The biaxial strain in the (001) plane at which the minimum direct gap of Zr2HfTiO8 (Pm) reaches 4.041 eV, within 0.010 eV, is determined from calculations with r2SCAN in VASP. Structural relaxation was carried out with PBEsol before the calculations reported here. Only the settings -3, -1.5, 0, +1.5 and +3 % could be sampled in the runs.

The first calculation, at 0 %, gives 4.006 eV. The result falls short of the target. The direction of change cannot be inferred from one run alone, so a second run is made at -1.5 %. It gives 4.060 eV. No setting was found within the tolerance. The target, 4.041 eV, falls between the values for the neighbouring settings -1.5 % and 0 %, of which -1.5 % comes closest with 4.060 eV. A straight line between them gives the target at approximately -1.0 %.